The aim is to find, among 13 hafnium-doped crystals, a crystal with a substitution energy of 3.0 eV, accepted within 0.1 eV. Each candidate is calculated separately with r2SCAN+rVV10, using the unnamed plane-wave code. Earlier calculations provide the change in volume per atom for every candidate, as shown in the following table.

| candidate | crystal structure | defect | change in volume (%) |
|---|---|---|---|
| Ge2BiSbTe5 | R3m | Hf-doped, cell of 36 atoms | −0.6 |
| Sr3V2O8 | R-3m | Hf-doped, cell of 26 atoms | 3.6 |
| ScAlN2 | P-3m1 | Hf-doped, cell of 48 atoms | 0.2 |
| TiSe | NiAs type | Hf-doped, cell of 36 atoms | 0.8 |
| Bi3SbTe6 | R3m | Hf-doped, cell of 40 atoms | −0.3 |
| Ti3VAl2C2 | P3m1 | Hf-doped, cell of 32 atoms | 1.3 |
| ZnTe | zinc blende | Hf-doped, cell of 32 atoms | 1.7 |
| Ti3Au | Pm-3n | Hf-doped, cell of 32 atoms | 1.0 |
| TiNb2Mo3 | P4/mmm | Hf-doped, cell of 24 atoms | 0.6 |
| NiSi2 | fluorite | Hf-doped, cell of 24 atoms | 5.8 |
| NbIr | P4/mmm | Hf-doped, cell of 32 atoms | 0.6 |
| TiCo2 | cubic Laves | Hf-doped, cell of 24 atoms | 1.3 |
| La2Zn17 | R-3m | Hf-doped, cell of 38 atoms | −2.8 |

Earlier results for hafnium-doped crystals show that those with a larger change in volume per atom mostly have a higher substitution energy. The next candidate is chosen with this in mind. The search begins with Hf-doped TiCo2, which gives −0.2 eV. The result is below the target. The search therefore moves to a crystal with a larger change in volume per atom, Hf-doped NiSi2 (5.8 %), which gives 3.0 eV. With this result inside the tolerance, the crystal is identified, and the workflow stops after two runs.